At which share of Cd replaced by Hg does the density of ZnCd3Se2S2 (Pmm2) reach 5.877 g/cm³, within 0.100 g/cm³? Calculations with PBEsol in VASP 6.6.1 answer this. The available settings are limited to 0, 33.3, 66.7, 83.3 and 100 %.

A first run at 0 % yields 5.203 g/cm³. The result of the first run, made at an end of the range, is too low. Only settings on one side are left, and 66.7 % comes next, giving 6.580 g/cm³.

By a straight line through the last two runs, the target lies near 33 %. At 33.3 %, the nearest available setting, the result is 5.899 g/cm³. The result is within the tolerance, and the search stops.